Goal: a shear modulus of 55.5 GPa, within 4.0 GPa. Candidates: 11 crystals of four elements. Method: r2SCAN in VASP, one candidate per run. Earlier calculations give the formation energy of each candidate. The table lists them.

```
candidate    structure  formation energy (eV/atom)
Rb2NbBiO6        Fm-3m                       -1.98
Mg2SiGeAs4         I-4                       -0.40
Sc2AlInN4        P-4m2                       -1.30
Al3CuAs2Se2      P-4m2                       -0.69
AlIn3As3N         P3m1                       -0.22
TaPbNO2         P4/mmm                       -1.76
In3CuP2Te2       P-4m2                       -0.36
AlGaInSb3       P6_3mc                       -0.21
Cd5HgSeS5         P31m                       -0.69
Cd4TeSeS2         Amm2                       -0.69
Al4SbAs2P        P-42m                       -0.52
```

Among crystals of four elements, earlier results link formation energy and shear modulus. A higher formation energy mostly means a lower shear modulus. We pick candidates on that basis.

The first candidate is TaPbNO2. Its shear modulus comes out as 118.9 GPa. Too high. Next is Al3CuAs2Se2, whose formation energy is higher (-0.69 eV/atom). The result is 37.5 GPa. Below the target. The next candidate, Sc2AlInN4, has a lower formation energy of -1.30 eV/atom. It gives 53.1 GPa. The result meets 55.5 GPa. This is the crystal we sought, found after three runs.